# Screening films that contain tantalum by density of states near the Fermi level

The question: which of 12 films that contain tantalum has a density of states near the Fermi level of 0.529 states/eV per atom, within 0.030 states/eV per atom? The density of states near the Fermi level is calculated with r2SCAN in the unnamed code, one candidate at a time.

For each candidate, earlier calculations provide the mean nearest-neighbour distance. These values are collected below.

```
candidate	crystal structure	film	mean nearest-neighbour distance (Å)
Ta2NbSi2Ge4(001)	C222	20.0 Å	2.61
TaGeAs(0001)	–	9 Å, As at the surface	2.64
TaMo3N4(10-10)	P-3m1	4.9 Å	2.08
TaAl3(100)	I4/mmm	7.7 Å	2.69
TiTaCN(11-20)	R3m	9.2 Å	2.09
Ta2NbW5(100)	I4/mmm	6.8 Å	2.73
TaW(100)	Cmmm	11.2 Å	2.70
TaCo3(111)	Cu3Au type	8.3 Å	2.48
Ta2C(10-10)	CdI2 type	13.4 Å	2.16
Ta3WMo2(101)	P4/mmm	6.1 Å	2.65
Ta2NbC3(10-10)	P-3m1	8.2 Å	2.08
Ta5Nb3Pd(100)	–	10 Å, Nb at the surface	2.71
```

Earlier results for films that contain tantalum show a trend. Those with a larger mean nearest-neighbour distance mostly have a higher density of states near the Fermi level. We use this to guide the choice.

We start with Ta2NbW5(100). The result is 0.865 states/eV per atom.

The last result is too high. So the next candidate has a smaller mean nearest-neighbour distance: TaCo3(111), at 2.48 Å. It gives 1.261 states/eV per atom.

The rule of thumb does not hold for TaCo3(111). Its result moved away from the target. Clearly, the mean nearest-neighbour distance is not the only factor. We are above the target. We pick a crystal with a smaller mean nearest-neighbour distance. That is TaMo3N4(10-10), with 2.08 Å, and it gives 0.409 states/eV per atom.

Linear estimate from the last two results: mean nearest-neighbour distance about 2.14 Å. Closest remaining candidate Ta2C(10-10) (2.16 Å) gives 0.554 states/eV per atom.

This crystal is the one sought. The search took four runs.